### A crystal with the wanted elastic constant C13 among crystals that contain aluminium

We search 11 crystals that contain aluminium for one with an elastic constant C13 of 47 GPa, give or take 3 GPa, running PET-OMat-S in UPET 0.3.1 for one candidate at a time. Earlier calculations give the formation energy for each candidate, listed in the table below.

| candidate | structure | formation energy (eV/atom) |
|---|---|---|
| AlGa2As3 | R3 | -0.3767 |
| Al5BiP4 | I-4 | -0.4400 |
| ScAlIn2N4 | R3m | -0.5815 |
| YAl4N5 | R-3m | -1.1924 |
| Al3IrW | I4mm | -0.3268 |
| Al2Co | CdI2 type | -0.2198 |
| AlTlAg2S4 | I-4 | -0.4588 |
| Sc5Al2InN8 | I-4m2 | -1.3356 |
| Ti2TaAlC2 | P6_3/mmc | -0.7812 |
| SrAlCdSi2 | P3m1 | -0.1183 |
| AlIn2BAs4 | P3m1 | 0.0126 |

Earlier results for crystals that contain aluminium show that those with a higher formation energy mostly have a lower elastic constant C13. This guides the choice of candidates.

We start with AlGa2As3 and get 25 GPa. Below target, so a lower formation energy is next: ScAlIn2N4 (-0.5815 eV/atom) gives 84 GPa. The linear estimate from the last two results points to a formation energy near -0.4531 eV/atom. The closest remaining candidate is AlTlAg2S4, at -0.4588 eV/atom. Result: 47 GPa. The result meets the target of 47 GPa, so this crystal is the answer.